At what pressure does Al4Sb3As (Cmmm) attain a mean nearest-neighbour distance of 2.84 Å, to within 0.01 Å? Calculations with LDA in CP2K 2026.2 are used to answer this. Calculations are available only at the following settings: 0, 2, 4 and 6 GPa.

At 0 GPa, the initial calculation yields 2.86 Å.

The result up to this point is too high. Given that pressure usually brings the atoms closer together, the setting 4 GPa is examined next. It gives 2.82 Å.

A straight line through the last two results reaches the target at about 2.0 GPa. The nearest available setting, 2 GPa, gives 2.84 Å.

The result lies within the tolerance, so the search is concluded.